Calculations with PBE in SIESTA were run one candidate at a time to find which of 8 crystals of two elements had a maximum zone-centre phonon frequency without LO shift of 760.12 cm⁻¹, within 20.00 cm⁻¹. For each candidate, the volume per atom was available from previous calculations. These values are listed here.

```
candidate    structure  volume per atom (Å³)
NiAs         NiAs type                  14.7
Al2Ga        CdI2 type                  17.1
NbMo         CsCl type                  16.9
MgPt2      cubic Laves                  17.6
Ca3In            Fm-3m                  32.8
NaP             P4/mmm                  18.0
YRh          CsCl type                  20.3
WO3             P4/nmm                  14.2
```

Among crystals of two elements, earlier results indicated that the maximum zone-centre phonon frequency without LO shift was mostly lower where the volume per atom was larger. The search was guided by this.

The search began with NbMo. Its maximum zone-centre phonon frequency without LO shift was calculated as 249.04 cm⁻¹.

The result was below the target, and we moved to a smaller volume per atom with WO3 (14.2 Å³), which gave 1020.25 cm⁻¹.

From the last two results, a linear estimate pointed to a volume per atom of about 15.1 Å³. Among the remaining candidates, NiAs was closest, with 14.7 Å³, and its result was 289.31 cm⁻¹.

No crystal was found. The guiding rule, together with the values obtained so far, narrowed the expected volume per atom to the range from 14.2 Å³ to 14.7 Å³, yet no candidate left untried lay within it. The nearest value came from WO3, which gave 1020.25 cm⁻¹.